## Selecting crystals that contain silicon by effective electron mass

This entry searches 11 crystals that contain silicon for an effective electron mass of 0.304 mₑ within 0.020 mₑ. Each candidate is calculated in turn with HSE06 in VASP 6.6.1. Earlier calculations give the band gap of each candidate, listed below.

| candidate | structure | band gap (eV) |
|---|---|---|
| Si5SnN8 | Pm | 4.65 |
| ZnSiSbAs | C2 | 1.06 |
| SiS2 | I-42d | 4.30 |
| TaIrSi | half-Heusler | 1.49 |
| SrGaSiH | P3m1 | 0.95 |
| Si3SnO8 | P-4m2 | 5.58 |
| Si3Sn3N8 | C2 | 2.78 |
| Be2SiSnSb4 | I-4 | 0.54 |
| GeSiC2 | P-4m2 | 2.32 |
| La2MgSiO6 | R-3 | 5.60 |
| CdCu2SiTe4 | I-42m | 1.31 |

Among crystals that contain silicon, a larger band gap has mostly gone with a larger effective electron mass in earlier results. The choice of the next candidate relies on this, within crystals that contain silicon only.

1. Starting with Si3SnO8, the calculated effective electron mass is 0.708 mₑ.
2. This is too high, so a crystal with a smaller band gap is next: TaIrSi, with 1.49 eV. It gives 0.269 mₑ.
3. A straight line through the last two results puts the target at a band gap of about 1.82 eV. GeSiC2 comes nearest among those left (2.32 eV) and gives 0.292 mₑ.

The search stops here, since this crystal meets the target. Total: three runs.